Task: find which of 12 crystals that contain iron has a density of states near the Fermi level of 1.193 states/eV per atom, within 0.030 states/eV per atom. The density of states near the Fermi level is calculated for one candidate at a time, with LDA in Quantum ESPRESSO. The input structures had already been relaxed using PBE.

For every candidate, the mean atomic mass is known in advance. It is given below.

```
candidate            mean atomic mass (u)
Fe3Sn (Fm-3m)                       71.56
AlFePN (P3m1)                       31.95
Fe2Ni (cubic Laves)                 56.79
FeNiC2O6 (R-3)                      23.46
ZnFeNi2 (Pmmm)                      59.65
GaFe3 (Fm-3m)                       59.31
Sr2FePtO6 (P4/mmm)                  52.22
AlFe3 (Fm-3m)                       48.63
MnFePdPt (P4mm)                    103.07
FeCo (R-3m)                         57.39
FeCoB2 (Amm2)                       34.10
Ba2FeMoO6 (Fm-3m)                   52.24
```

Earlier results for crystals that contain iron show that a higher mean atomic mass mostly goes with a higher density of states near the Fermi level. This guides the choice.

We start with Fe3Sn. Result: 0.902 states/eV per atom. Too low. We choose MnFePdPt, with a higher mean atomic mass of 103.07 u. It gives 1.214 states/eV per atom. The target was 1.193 states/eV per atom. This crystal meets it, so the search stops.